At what biaxial strain in the (010) plane does AlNiCu2 (P2/m) arrive at a density of 7.25 g/cm³, give or take 0.01 g/cm³? The search below answers this with PBEsol calculations in GPAW. Because runs can only be performed at 0, +1.2, +2.4 and +3.6 %, the question comes down to choosing among these settings.

The search begins at +2.4 %, where the result is 7.35 g/cm³. So far the result is too high. Physics offers a guide here: stretching a crystal usually lowers its density. Following that hint, the next run uses +3.6 % and yields 7.25 g/cm³. That is within the tolerance, so the search ends there, after two runs.